Band gap on the k-point mesh as a selection criterion within crystals of three elements

Among 10 crystals of three elements, which has a band gap on the k-point mesh of 0.9 eV, within 0.1 eV? To find out, we calculated the band gap on the k-point mesh of one candidate at a time with PBE+U in VASP 6.6.1. Zero stands for any gap under 0.1 eV.

We list below the mean atomic mass of all candidates, which is known beforehand.

```
candidate  structure  mean atomic mass (u)
CrGeO3           P-1                    35
Gd2CoGe2        C2/m                   104
LiCo2F7         C2/c                    26
GdCrB4          Pbam                    42
LiMn3F7         C2/c                    28
Cr2MoO6         Aea2                    33
EuFe10Os2       Immm                    84
BaV3O6           R3m                    39
VMnF5           C2/c                    29
MnZnO3           R-3                    34
```

In earlier results for crystals of three elements, the mean atomic mass and the band gap on the k-point mesh mostly move in opposite directions, so that a higher mean atomic mass goes with a smaller band gap on the k-point mesh. We use this to pick candidates.

1. The search begins with EuFe10Os2. Its band gap on the k-point mesh is 0.0 eV.
2. This is below the target, so we turned to GdCrB4, whose mean atomic mass of 42 u is lower. Its result is 0.0 eV.
3. The value lies below the target. A crystal with a lower mean atomic mass is therefore next: LiMn3F7, whose mean atomic mass is 28 u. It gives 2.5 eV.
4. Since the result is too high, we moved to a higher mean atomic mass and calculated BaV3O6 (39 u), obtaining 0.0 eV.
5. From the last two results, a straight line suggests a mean atomic mass of about 35 u. The nearest candidate still available is CrGeO3, with 35 u, and its result is 1.5 eV.

After five runs, the search was stopped without a match. Read together with the selection rule, the computed values point to a mean atomic mass between 35 u and 39 u, but none of the remaining candidates lies in that range. Of all results, that of CrGeO3 came closest, at 1.5 eV.